We determine the biaxial strain in its plane for which the band gap of MgSnP2S6 (single layer) comes to 3.185 eV, within 0.008 eV, by a sequence of calculations with GLLB-SC in GPAW 26.7.0. The structures used here are those obtained earlier by relaxation with r2SCAN. At settings other than -1.6, -0.8, 0, +0.8 and +1.6 %, no runs could be done.

Starting at +1.6 %, one obtains 3.211 eV.

At the outermost setting the first result exceeds the target. The remaining candidates all lie on one side of it, so +0.8 % follows, with the result 3.171 eV.

The target of 3.185 eV falls between the results for +0.8 % and +1.6 %, two adjacent settings, and outside the tolerance of both. The result for +0.8 %, 3.171 eV, is the closer. Connecting the two results by a straight line gives about +1.08 % as the point where the target is reached.